The goal is a mean nearest-neighbour distance of 2.6302 Å for ZnTe (zinc blende), within 0.0005 Å. We vary the strain along [001] under uniaxial stress and calculate each setting with PBEsol in Quantum ESPRESSO 7.5. The workflow accepts only -1.2, 0, +1.2 and +2.4 % as settings, so the answer has to come from this list.

We start at 0 % and get 2.6274 Å. With the value too low, we turn to +1.2 %, because stretching a crystal usually moves its atoms apart. This run gives 2.6305 Å. With this result inside the tolerance, the search is complete. Interpolation between the runs places an exact 2.6302 Å at roughly +1.08 %.